# Solution sheet: pressure and the volume per atom of AlSbO3 (P4mm)

The target is a volume per atom of 11.05 Å³ for AlSbO3 (P4mm), within 0.01 Å³. The setting to vary is the pressure. Each run uses LDA in GPAW. The choice of setting is limited to 0, 0.5, 1 and 2 GPa.

Start at 0.5 GPa. The result is 11.00 Å³.

The value so far is too low. We know that pressure lowers the volume per atom. So the next setting is 0 GPa. It gives 11.05 Å³.

That is close enough. The search took two runs.